## The band gap of Mg2ZnO3 (P-3m1) as a function of strain along [0001] under uniaxial stress

To determine the strain along [0001] under uniaxial stress that gives Mg2ZnO3 (P-3m1) a band gap of 3.009 eV (within 0.010 eV), I performed calculations with LDA (VWN) in FLEUR. The atomic positions and cell shapes are those obtained by an earlier relaxation with PBE. Calculations are available only at the following settings: -3.6, -2.4, -1.2 and 0 %.

The first run, at 0 %, gives 2.861 eV. I began at one end of the range of settings, and the result there was too low. All remaining candidates lie on the opposite side, so the second run uses −2.4 %. It gives 3.006 eV. The result falls within the tolerance, and two runs were enough to reach it.